For YSc3InN5 (Cm), the biaxial strain in the (010) plane is varied until the mean nearest-neighbour distance equals 2.21 Å within 0.01 Å. Each run uses PBEsol in VASP. The settings at which a run can be performed are -1, 0, +1 and +2 %, and no intermediate values are available.

A first calculation at +2 % gives 2.25 Å. With the result too high, the search turns to the side indicated by physics: stretching a crystal usually moves its atoms apart. Accordingly, 0 % is run next and returns 2.23 Å. Still short of the target, so the setting is pushed further to −1 %. Result: 2.21 Å. The result matches 2.21 Å within the tolerance. The search ends here.

The following table records each run in the sequence in which it was performed.

```
strain (%)  mean nearest-neighbour distance (Å)
2                                          2.25
0                                          2.23
−1                                         2.21
```